This search asks at which share of Si replaced by Fe WSi2 (I4/mmm) reaches a density of states near the Fermi level of 0.088 states/eV per atom, within 0.020 states/eV per atom. VASP with r2SCAN supplies the values. Only the settings 0, 5.56, 10 and 25 % are available for a run, and the search stays within them.

At 25 %, the first calculation yields 0.459 states/eV per atom. The search starts at the end of the available range, but the value there is too high. As a result, every remaining candidate lies on one side, and 10 % comes next. It yields 0.296 states/eV per atom. The value moves toward the target without reaching it. A run further on, at 5.56 %, returns 0.220 states/eV per atom. Still not far enough, so the search moves further to 0 %, which gives 0.100 states/eV per atom. With this value inside the tolerance, no further run is needed.